To find a mean nearest-neighbour distance of 2.2286 Å, within 0.0070 Å, among 9 crystals of four elements, I ran PBE+D3(BJ) calculations in the unnamed plane-wave code for one candidate after another.

The candidates and their known mean atomic masses are as follows.

<table>
<tr><th>candidate</th><th>structure</th><th>mean atomic mass (u)</th></tr>
<tr><td>W2MoTe3Se3</td><td>Cm</td><td>120.4</td></tr>
<tr><td>NbW2Se3S3</td><td>Cm</td><td>88.2</td></tr>
<tr><td>In2Bi2Te3Se3</td><td>Cm</td><td>126.7</td></tr>
<tr><td>ScVSe2S2</td><td>P3m1</td><td>53.0</td></tr>
<tr><td>TiSi2SnS8</td><td>P-42m</td><td>39.9</td></tr>
<tr><td>GaTlTeS</td><td>R3m</td><td>108.4</td></tr>
<tr><td>TiSnSe3S</td><td>Pm</td><td>72.6</td></tr>
<tr><td>Zr2TeSeS2</td><td>P3m1</td><td>75.5</td></tr>
<tr><td>Hf4PtSe8S2</td><td>P3m1</td><td>107.0</td></tr>
</table>

Among crystals of four elements, a higher mean atomic mass has generally gone together with a larger mean nearest-neighbour distance in earlier results. The selection here is guided accordingly.

The calculation for ScVSe2S2, the first candidate, gives 2.4866 Å.

The value is too high. Moving to a lower mean atomic mass, the next candidate was TiSi2SnS8, with 39.9 u, and it gave 2.2322 Å.

This crystal is accordingly the one that was being looked for, and no further candidates need to be examined.